**Tuning the lattice parameter b of Si7Ge (Cmm2) by pressure**

At what pressure does Si7Ge (Cmm2) attain a lattice parameter b of 9.368 Å, to within 0.009 Å? Calculations with PBE in CP2K are used to answer this. Calculations are available only at the following settings: 0, 1.5, 3 and 4.5 GPa.

Starting at 0 GPa, one obtains 9.492 Å. So far the value is too high. It is known that pressure usually shortens the lattice parameters. The search therefore moves to 3 GPa, and the result is 9.366 Å. This is within the tolerance around the target, and no further runs are needed. The search required two runs in total.